The aim is to find the pressure that gives WMo2N3 (Cmc2_1) a mean nearest-neighbour distance of 2.148 Å, within 0.001 Å. This is worked out with a series of calculations using PET-MAD-S 1.6 in UPET 0.3.1. The choice is limited to the settings that can actually be calculated, namely 0, 2.5, 5, 7.5 and 10 GPa.

The search opens at 0 GPa, with a result of 2.168 Å.

The value so far is too high. Since pressure usually brings the atoms closer together, the next setting to try is 5 GPa, which gives 2.158 Å.

A linear estimate from the last two runs points to about 10.0 GPa. The nearest setting we can use is 10 GPa, and it gives 2.148 Å.

This meets the target of 2.148 Å within the tolerance, so no further runs are needed. In all, the search took three runs.